**Control of the mean nearest-neighbour distance of Ga3InSbAs3 (Cm) by share of Ga replaced by Al**

At which share of Ga replaced by Al does the mean nearest-neighbour distance of Ga3InSbAs3 (Cm) reach 2.521 Å, within 0.001 Å? We answer this with MACE-MPA-0 calculations in MACE 0.3.16. The accessible settings are restricted to 0, 33.3, 66.7 and 100 %.

The first run, at 0 %, gives 2.532 Å.
The opening run at an extreme setting came out too high, which leaves settings on one side only. At 33.3 %, the value is 2.526 Å.
A straight line through the last two runs reaches the target at about 61 %. The nearest available setting, 66.7 %, gives 2.521 Å.
This is within tolerance of the target, and no further runs are needed.

All runs described above are listed below in the order performed.

| share replaced (%) | mean nearest-neighbour distance (Å) |
|---|---|
| 0 | 2.532 |
| 33.3 | 2.526 |
| 66.7 | 2.521 |